The question addressed here is what biaxial strain in the (100) plane gives ScAl3O6 (Cm) a mean nearest-neighbour distance of 1.8265 Å, within 0.0020 Å. It is answered by a sequence of CHGNet 0.3.0 calculations in the chgnet package. Calculations are available only at the following settings: 0, +1.2, +2.4 and +3.6 %.

At 0 %, the initial calculation yields 1.8227 Å. So far the result is too low. It is known that stretching a crystal usually moves its atoms apart. The search therefore moves to +1.2 %, which yields 1.8308 Å. Between the neighbouring settings 0 % and +1.2 % the result passes the target of 1.8265 Å, but neither setting comes within the tolerance. The setting 0 % gives the closest value, 1.8227 Å. Interpolating linearly, the target would be reached at roughly +0.6 %.